For Si5GeSnC5 (R3) I looked for the biaxial strain in the (0001) plane that gives a mean nearest-neighbour distance of 1.979 Å, accepting a deviation of up to 0.002 Å. The calculations were done with PBEsol in CP2K 2026.2. Runs are available only at -2, -1, 0, +1 and +2 %.

My first setting was 0 %, which gives 1.956 Å.

Status: the value is too low. From physics, stretching a crystal usually moves its atoms apart. I therefore ran +2 % next, which returned 1.979 Å. The result is within tolerance of the target, so no further runs are needed. Total: two runs.